**Finding a target formation energy among crystals that contain tantalum**

Among 12 crystals that contain tantalum, one with a formation energy of 0.3011 eV/atom, within 0.0300 eV/atom, is sought. Calculations use PBEsol in GPAW 26.7.0, for one candidate at a time. The following table lists the volume per atom of the candidates. All values come from earlier calculations.

| candidate | structure | volume per atom (Å³) |
|---|---|---|
| TaSi2 | P6_422 | 14.4 |
| Ta5C6 | P6_3/mcm | 11.7 |
| LaTaO4 | P2/c | 13.6 |
| TaWSi2Ge2 | Cm | 14.7 |
| TaWMoSi6 | Fmm2 | 13.7 |
| Ta5In3 | Im-3m | 18.5 |
| TiTaSi4 | F222 | 14.1 |
| TiTa2V5C4 | P3m1 | 11.7 |
| TaVMoC3 | P3m1 | 10.0 |
| Ta3Ru5W2 | P4/mmm | 15.1 |
| TaZn2 | cubic Laves | 14.3 |
| TaW | Ama2 | 17.0 |

In earlier results for crystals that contain tantalum, the volume per atom and the formation energy mostly rise together. A larger volume per atom thus points to a higher formation energy. This guides the choice.

The search begins with TiTaSi4, which gives a formation energy of -0.6211 eV/atom. Since the result is too low, Ta3Ru5W2 comes next. Its volume per atom of 15.1 Å³ is larger. The calculation gives -0.0843 eV/atom. The value falls short of the target. A larger volume per atom is called for. TaW has 17.0 Å³ and gives 0.0871 eV/atom. This lies below the target. We therefore try Ta5In3, whose volume per atom is larger, at 18.5 Å³. Its result is 0.2860 eV/atom. This is the crystal that was looked for. The search took four runs.